**Target volume per atom for Cu3Au (Cu3Au type): a search over biaxial strain in the (001) plane**

Using the unnamed code with PBEsol, the search determines the biaxial strain in the (001) plane at which the volume per atom of Cu3Au (Cu3Au type) equals 13.023 Å³, within a tolerance of 0.020 Å³. No runs can be made between the listed settings, which are 0, +1.2, +2.4 and +3.6 %.

The initial run is made at 0 % and returns 12.800 Å³. The latest result is too low. The next setting is taken from the side indicated by the fact that stretching a crystal usually gives it more volume, so the search proceeds to +2.4 %, where the value is 12.976 Å³. From the last two points, a linear estimate places the target at roughly +3.0 %. The run at +3.6 %, the closest setting on offer, returns 13.058 Å³. The search ends without a setting that satisfies the tolerance. Its best result comes from +3.6 %, at 13.058 Å³. Since the target of 13.023 Å³ falls between the values for the adjacent settings +2.4 % and +3.6 %, a linear estimate between them puts the matching setting near +3.1 %.